A search of crystals of space group P3m1 that contain sulfur for a given transverse speed of sound

The transverse speed of sound is to be calculated with PBEsol in Quantum ESPRESSO 7.5, one crystal at a time, until one of 14 crystals of space group P3m1 that contain sulfur is found with a value of 2.207 km/s, within 0.040 km/s.

The table gives the known mean atomic mass of all candidates.

```
candidate,mean atomic mass (u)
Zn2TeS,72.60
MgCdS2,50.21
Cd6Te3Se2S,103.94
Mg3TeSeS,51.92
Cd3Te2S,104.08
Zn3Te2S,80.57
Cd2SeS,83.96
AlAgS2,49.74
MgZnCdS3,49.71
Cd2HgS3,86.93
Hg3TeS2,132.25
Cd3TeSeS,95.98
Hg2TeS,140.21
MgHgS2,72.25
```

In earlier results for crystals of space group P3m1 that contain sulfur, those with a higher mean atomic mass mostly had a lower transverse speed of sound. This trend is used to decide which candidate to try next.

The first candidate is MgHgS2, with a transverse speed of sound of 1.784 km/s. Since the value is too low, the next crystal should have a lower mean atomic mass. The choice is AlAgS2, at 49.74 u, and it yields 2.775 km/s. The value is too high. We move to a higher mean atomic mass and take Mg3TeSeS (51.92 u), which gives 2.127 km/s. The result lies below the target, which points to a lower mean atomic mass. The next candidate is MgCdS2, with 50.21 u, and it gives 2.192 km/s. This value satisfies the tolerance, and the search among the crystals stops with this one.